# Choosing one of the films with (10-10) faces by its ionisation energy

My aim was to find a crystal among 10 films with (10-10) faces with an ionisation energy of 5.6 eV, allowing a deviation of 0.1 eV. Each candidate was calculated separately with PBE in VASP. The atomic positions and cell shapes come from a relaxation that I had done before with PBEsol. For each candidate, the band gap is known from earlier calculations, as shown in the following table.

\begin{tabular}{lrrr}
\hline
candidate & crystal structure & film & band gap (eV) \\
\hline
SnC(10-10) & wurtzite & 15.4 Å, H-capped & 1.5 \\
ZnSe(10-10) & wurtzite & 13.8 Å & 1.7 \\
BN(10-10) & wurtzite & 6.6 Å & 4.4 \\
SiO2(10-10) & P3\_121 & 10.0 Å & 3.9 \\
SiGe2Sn(10-10) & P6\_3mc & 10.7 Å, H-capped & 0.5 \\
InN(10-10) & – & 12 Å, In at the surface & 0.2 \\
ScIn3N4(10-10) & – & 12 Å, Sc at the surface & 0.7 \\
Ge3Sn(10-10) & P-3m1 & 10.8 Å, H-capped & 0.3 \\
SiGe(10-10) & wurtzite & 13.6 Å, H-capped & 0.7 \\
CdTe(10-10) & P3\_121 & 9.1 Å & 0.6 \\
\hline
\end{tabular}

Earlier results for films with (10-10) faces show that those with a larger band gap mostly have a higher ionisation energy. I used this to guide my choice.

I began the search with SiGe2Sn(10-10) and obtained 4.4 eV. Because the result was too low, I looked for a larger band gap and chose ZnSe(10-10) at 1.7 eV. I got 5.6 eV. So this is the crystal I was searching for, and I stopped at this point.